# Matching the Poisson's ratio of K2S (antifluorite) to a goal through the pressure

Using PBEsol in Quantum ESPRESSO, we look for the pressure that brings the Poisson's ratio of K2S (antifluorite) to 0.44, with a tolerance of 0.01. The available settings are limited to 0, 2, 4, 6 and 8 GPa.

We start at 0 GPa and get 0.29. The value from the first run, made at one end of the range of settings, is too low. The remaining candidates all lie on one side of it. Taking 2 GPa next, we get 0.35.

The change helped but fell short, so we continue in the same direction to 6 GPa, which yields 0.41. Drawing a straight line through the last two results, we expect the target near 8.0 GPa. We take the closest available setting, 8 GPa, and get 0.44. The result is close enough to the target, so we are done after four runs.